Question: at which thickness of a film with (110) faces does the density of states near the Fermi level of NbMo (CsCl type) reach 0.88 states/eV per atom, within 0.02 states/eV per atom? Calculations with LDA in VASP answer it. The geometries come from a prior relaxation with r2SCAN. Runs are possible only at the following settings: 6.8, 9, 11.3 and 13.6 Å.

At 11.3 Å the first run gives 0.85 states/eV per atom.

The value is below the target, but one run cannot show the direction. At 9 Å the result is 0.89 states/eV per atom. The target 0.88 states/eV per atom is met within the tolerance, and the search ends.